### Ga3Te2Se (Cm): share of Te replaced by As required for a target lattice parameter c

The share of Te replaced by As is sought at which Ga3Te2Se (Cm) has a lattice parameter c of 10.2302 Å, within 0.0200 Å, using calculations with MACE-MPA-0+D3(BJ) in MACE. Calculations are available only at 0, 8.33, 12.5 and 25 %.

Starting at 25 %, the result is 9.8716 Å.

The value from the first run, made at an extreme setting, lies below the target. With the search thus confined to one side, 12.5 % follows and gives 10.1050 Å.

Drawn through the last two runs, a straight line meets the target at about 5.8 %. The next run is at 8.33 %, the nearest setting, and gives 10.1543 Å.

By a linear estimate from the last two runs, the target lies at about 1.9 %. The nearest setting, 0 %, yields 10.2425 Å.

The search thus ends after four runs, the target of 10.2302 Å being met within the tolerance.

All runs are collected in the table below, in chronological order.

| share replaced (%) | c (Å) |
|---|---|
| 25 | 9.8716 |
| 12.5 | 10.1050 |
| 8.33 | 10.1543 |
| 0 | 10.2425 |